We require the share of Mg replaced by Zn that brings the lattice parameter a of Mg2Si (antifluorite) to 5.913 Å (tolerance 0.020 Å). Runs were made with the unnamed code at the HSE06 level. Runs are limited to 0, 25, 50, 87.5 and 100 %, and no intermediate settings are available.

We began at 87.5 %, which gives 5.959 Å. That is too high. To establish the direction, a second run at 25 % was made, giving 6.239 Å.

On a linear estimate the target lies at roughly 98 %, so the next run was at 100 %. It gives 5.906 Å. The result is within tolerance of the target of 5.913 Å, and the search closes here.